Adjusting the strain along [1-100] under uniaxial stress until ScInB2O6 (R-3) has the wanted volume per atom

For ScInB2O6 (R-3), I look for the strain along [1-100] under uniaxial stress at which the volume per atom comes to 10.20 Å³, within 0.01 Å³, using PBEsol in VASP. Keep in mind that the setup allows -2.4, -1.2, 0, +1.2 and +2.4 % and nothing else.

The first run, at 0 %, gives 10.24 Å³. So far the value comes out too high. I choose -2.4 % next because stretching a crystal usually gives it more volume, and it gives 10.17 Å³. Drawing a straight line through the last two results, I expect the target near -1.4 %. I run the nearest available setting, -1.2 %, and get 10.20 Å³. The run at -1.2 % gives 10.20 Å³, close enough to 10.20 Å³. I need three runs to get there.